We want the biaxial strain in its plane that brings the electron affinity of PtS2 (single layer) to 4.503 eV, give or take 0.010 eV. Calculations with PBE, run in CP2K 2026.2, are used to find it. Only 0, +1.2, +2.4 and +4.8 % are on offer as run settings.

The first run, at 0 %, gives 4.359 eV. Value too low on the first run, at the limit of the range. With only one side left to try, +2.4 % is the obvious next step. It returns 4.504 eV. That is within the tolerance of the target, so the search stops here after two runs.